Question: at which pressure does the density of SiGeO4 (Imm2) reach 2.62 g/cm³, within 0.04 g/cm³? We answer it with calculations using PET-OMat-S in UPET. The available settings are 0, 2.5, 5 and 7.5 GPa. There are no runs at any other setting.

At 2.5 GPa, the result is 2.54 g/cm³. The value so far is too low. Since pressure raises the density, the next setting to try is 5 GPa, on the side that this points to. It gives 2.73 g/cm³. No available setting hits 2.62 g/cm³ within the tolerance. The two neighbours 2.5 GPa and 5 GPa bracket it, and of these 2.5 GPa is closer, at 2.54 g/cm³. Linear interpolation between them puts the target at about 3.6 GPa.